Which of the silicon interstitials in crystals that contain germanium has the defect formation energy I need

I looked for a crystal among 11 silicon interstitials in crystals that contain germanium with a defect formation energy of 3.86 eV, give or take 0.03 eV. Each candidate was calculated in turn with PET-MAD-S 1.6 in UPET. For each candidate, the maximum shift of a host atom from earlier calculations is as follows.

| candidate | crystal structure | defect | max. shift of a host atom (Å) |
|---|---|---|---|
| Si4GeC3 | P-43m | Si interstitial, cell of 65 atoms | 1.9 |
| Si4Ge5Sn | I-4m2 | Si interstitial, cell of 31 atoms | 0.1 |
| Si3Ge5 | Pmm2 | Si interstitial, cell of 33 atoms | 0.1 |
| Si2GeSn | R3m | Si interstitial, cell of 29 atoms | 0.7 |
| Si5GeSn2 | P-42m | Si interstitial, cell of 33 atoms | 0.1 |
| SiGe2Sn | P-4m2 | Si interstitial, cell of 33 atoms | 0.1 |
| SiGeS4 | I-4 | Si interstitial, cell of 31 atoms | 1.8 |
| Si3Ge | Cmcm | Si interstitial, cell of 33 atoms | 0.1 |
| Si3Ge4Sn | P3m1 | Si interstitial, cell of 33 atoms | 1.9 |
| Pt4Si3Ge | Pmc2_1 | Si interstitial, cell of 33 atoms | 1.7 |
| SiGeO4 | C222_1 | Si interstitial, cell of 25 atoms | 0.9 |

For silicon interstitials in crystals that contain germanium, earlier results point to a pattern: a larger maximum shift of a host atom usually comes with a lower defect formation energy. That is what I went by here.

The search starts at the Si interstitial in SiGeO4, whose defect formation energy is 3.20 eV. Below the target, so I went to a smaller maximum shift of a host atom. The Si interstitial in Si4Ge5Sn (0.1 Å) gives 3.86 eV. This crystal fits the target within the tolerance, and I stopped the search after two runs.